# Searching among crystals of space group I-4m2 that contain phosphorus for a given maximum zone-centre phonon frequency without LO shift

Using PET-OMat-S+D3(BJ) in UPET, we calculate the maximum zone-centre phonon frequency without LO shift of one candidate after another from 12 crystals of space group I-4m2 that contain phosphorus until one comes within 8.0 cm⁻¹ of 440.9 cm⁻¹. Each candidate's bulk modulus, known from earlier work of this kind, is given in the table that follows.

```
candidate,bulk modulus (GPa)
Al5Sb2P3,71
GaIn2As2P,61
Al2InAs2P,71
Al2GaAsP2,81
Al5As2P3,82
Al6GaP7,87
Al2GaSbP2,71
Al2InAsP2,76
Al2BAsP2,100
AlIn2As2P,63
Al2GaP2N,106
Cs5SrCaP3,21
```

The choice is guided by earlier results for crystals of space group I-4m2 that contain phosphorus, in which those with a higher bulk modulus mostly have a higher maximum zone-centre phonon frequency without LO shift as well.

1. For the first candidate, Al2GaP2N, the maximum zone-centre phonon frequency without LO shift comes out at 513.0 cm⁻¹.
2. That is too high, so the next candidate is a crystal with a lower bulk modulus: Al6GaP7, whose bulk modulus is 87 GPa. It gives 491.3 cm⁻¹.
3. The result is above the target. We therefore move to a lower bulk modulus and take Al2InAsP2 (76 GPa), which gives 424.8 cm⁻¹.
4. Assuming a straight line through the last two results gives an estimated bulk modulus of 79 GPa. Of the candidates still open, Al2GaAsP2, with 81 GPa, is closest. It gives 445.5 cm⁻¹.

This crystal is therefore the one we were looking for, and no further candidates need checking.